# Data on crystals of space group Ccce: selection by maximum zone-centre phonon frequency without LO shift

Sought: a crystal among 10 crystals of space group Ccce whose maximum zone-centre phonon frequency without LO shift is 323.69 cm⁻¹, within 9.00 cm⁻¹. The maximum zone-centre phonon frequency without LO shift is obtained with PBEsol in the unnamed code, for one candidate at a time.

Values of the volume per atom from earlier calculations are given below for all candidates.

```
candidate  volume per atom (Å³)
AuPb4                     28.23
AuSi4                     15.98
In4Ni                     21.93
Bi2SeO6                   13.80
CuSn4                     23.34
Al4Pt                     17.39
In4Au                     24.22
Al4Pd                     17.21
Al4Cu                     16.53
ZnAl4                     17.45
```

For crystals of space group Ccce, earlier results indicate that the maximum zone-centre phonon frequency without LO shift mostly falls as the volume per atom rises. Candidates were therefore chosen on this basis.

For the first candidate, Al4Cu, a value of 338.87 cm⁻¹ is found. Since the value is too high, a candidate with a larger volume per atom is chosen. Al4Pd (17.21 Å³) gives 353.86 cm⁻¹. Contrary to the rule of thumb, Al4Pd lies further from the target. The volume per atom alone therefore does not decide the result, and the search goes on. With the result too high, ZnAl4 is taken next, as its volume per atom of 17.45 Å³ is larger. It gives 322.84 cm⁻¹. The target of 323.69 cm⁻¹ is matched within the tolerance by this crystal, and the search was closed after three runs.